This section searches 14 films that contain magnesium for an electron affinity of 2.11 eV, within 0.09 eV. Each candidate is calculated in turn with HSE06 in VASP 6.6.1. The crystal structures had been relaxed with r2SCAN before these calculations.

The table shows the band gap for each candidate. These values were obtained in earlier calculations.

```
candidate         crystal structure    film  band gap (eV)
Mg2C(110)              antifluorite  15.3 Å          1.316
CaMg2Sb2(10-11)               P-3m1  17.7 Å          1.509
MgPb3S4(10-10)                 R-3m   3.5 Å          1.027
MgHg2Te2S(11-20)               P3m1   6.7 Å          1.841
MgScGaO4(11-20)                 R3m   4.9 Å          4.464
MgH2(001)                    rutile  18.0 Å          4.492
MgCdAsCl(11-20)                P3m1   4.4 Å          2.139
MgNb2S4(100)                   Pnnm   5.7 Å          0.794
MgO(11-20)                 wurtzite   9.9 Å          4.649
MgSc2GeO6(010)               P2_1/c  10.6 Å          4.633
Mg2Si(110)             antifluorite   4.5 Å          1.113
MgTe(11-20)                wurtzite  13.8 Å          3.410
MgCd3O4(010)                   Amm2   8.6 Å          1.929
KMgNiIO6(11-20)                P312  10.4 Å          1.911
```

Among films that contain magnesium, a larger band gap mostly goes with a smaller electron affinity. The search uses this to pick candidates.

1. The first candidate is MgCd3O4(010). Its electron affinity comes out as 4.22 eV.
2. Too high a value calls for a larger band gap. The next candidate is MgO(11-20), at 4.649 eV. The result is 2.08 eV.

This value is close enough to the target. No further crystal is checked.